### Adjustment of the strain along [0001] under uniaxial stress for a chosen minimum direct gap of Al2GaInN4 (P3m1)

To find the strain along [0001] under uniaxial stress that gives Al2GaInN4 (P3m1) a minimum direct gap of 2.78 eV within 0.02 eV, I ran a series of PBE0@PBE calculations with GPAW. The structures used here had previously been relaxed with PBE. I could run the calculations only at the following settings: 0, +1, +2 and +3 %.

The starting point was 0 %, where the value came out as 2.97 eV. At the extreme setting used first, the result came out too high. This left settings on one side only, and the following run, at +2 %, gave 2.77 eV. Since this value lies within the tolerance, no further runs were needed, and the search took two runs in total. Interpolating between the runs, exactly 2.78 eV would be reached at about +1.90 %.